For NbS (NiAs type), the pressure giving a mean nearest-neighbour distance of 2.495 Å within 0.001 Å is located with r2SCAN calculations in the unnamed plane-wave code. Computations were restricted to 0, 2.5, 5 and 7.5 GPa.

A first run at 2.5 GPa gives 2.514 Å. The value so far is too high. Since pressure usually brings the atoms closer together, the next setting is 5 GPa, which gives 2.504 Å. A linear estimate from the last two runs puts the target at about 7.3 GPa. The nearest setting available is 7.5 GPa, which gives 2.495 Å. The result matches the target of 2.495 Å within tolerance, and no further runs are needed.